Setting the lattice parameter a of MoSnSe4 (P2_1/m) through the share of Se replaced by S

Goal: the share of Se replaced by S at which MoSnSe4 (P2_1/m) has a lattice parameter a of 6.142 Å, within 0.010 Å. Calculations with PBE+D3(BJ) in VASP 6.6.1. The settings are limited to 0, 12.5, 50, 75 and 100 %.

First run at 100 %: 6.022 Å. Value too low at the extreme setting of the first run. That leaves settings on one side only. Next: 75 %, giving 6.102 Å.

The last step helped but fell short, so 50 % is next, giving 6.143 Å. That meets the target of 6.142 Å within tolerance after three runs. Search complete.